Among 15 crystals that contain aluminium, which one reaches a density of 3.780 g/cm³, within 0.090 g/cm³? Candidates are calculated one by one with PET-MAD-S 1.6+D3(BJ) in UPET 0.3.1. Each candidate's mean atomic mass is already available and listed here.

| candidate | structure | mean atomic mass (u) |
|---|---|---|
| AlGa2Tl3Se3S3 | Cm | 92.72 |
| Al2In4AsPN4 | Cm | 56.26 |
| Al2Ga3Sb5 | I-4m2 | 87.19 |
| Sc2AlGaIn2N6 | Pmm2 | 41.69 |
| AlIn4Sb5 | R3m | 109.51 |
| YSc3Al2N6 | Pmm2 | 30.15 |
| AlGa2InSb4 | P3m1 | 96.04 |
| Al2SbAs | P-4m2 | 62.66 |
| AlGaSe3 | R3c | 66.72 |
| BaAlGeH | P3m1 | 59.49 |
| Sc2AlN3 | C2/m | 26.49 |
| AlB5Sb3N3 | C2 | 40.69 |
| ScAl2BN4 | Cm | 20.72 |
| K2AlF5 | P4/mmm | 25.02 |
| Al2SbAs | P3m1 | 62.66 |

For crystals that contain aluminium, earlier results suggest that a higher mean atomic mass usually comes with a higher density, so the choice follows that trend. First up is AlGa2InSb4, which gives 5.310 g/cm³. Too high. Moving to a lower mean atomic mass, the next candidate is Al2In4AsPN4 at 56.26 u, giving 5.503 g/cm³. That moved away from the target for Al2In4AsPN4, so the rule based on mean atomic mass clearly has limits. Since the result is above the target, I picked ScAl2BN4, with a lower mean atomic mass of 20.72 u, and got 3.812 g/cm³. It falls within the tolerance, so the crystal has been found.